# A screen of crystals of space group P4/mmm that contain oxygen for a chosen density

Which of 10 crystals of space group P4/mmm that contain oxygen has a density of 6.09 g/cm³, within 0.05 g/cm³? We calculate the density one candidate at a time with optB88-vdW in VASP 6.6.1. For every candidate, the mean atomic mass is already known and listed here.

| candidate | mean atomic mass (u) |
|---|---|
| SrNiO2 | 44.6 |
| HfPbSO2 | 89.9 |
| MgZn3O4 | 35.6 |
| Ba2TiSnO6 | 53.7 |
| Ba2TiNbO6 | 51.1 |
| Ba2ZrTiO6 | 51.0 |
| Sr2GaSbO6 | 46.3 |
| MgCu3O4 | 34.9 |
| BaZrAl2O6 | 37.9 |
| Ba2HfTiO6 | 59.7 |

Earlier results give us a hint for crystals of space group P4/mmm that contain oxygen. Those whose mean atomic mass is higher mostly have a density that is higher, so we pick candidates with that in mind. For Ba2HfTiO6, the first candidate, we obtain 7.14 g/cm³. We need to come down, so we try a lower mean atomic mass: MgZn3O4 at 35.6 u, which gives 5.95 g/cm³. A linear estimate from the last two results points to a mean atomic mass near 38.4 u. Among those left, BaZrAl2O6 is closest with 37.9 u, and its result is 5.91 g/cm³. This time the rule of thumb fails: BaZrAl2O6 takes us further from the target, which shows that the mean atomic mass alone does not decide the outcome. We continue. With the result below the target, the next choice is Sr2GaSbO6, which has a higher mean atomic mass of 46.3 u. Its result is 6.05 g/cm³. The search stops at Sr2GaSbO6, which gives 6.05 g/cm³ and so meets the target. It took four runs.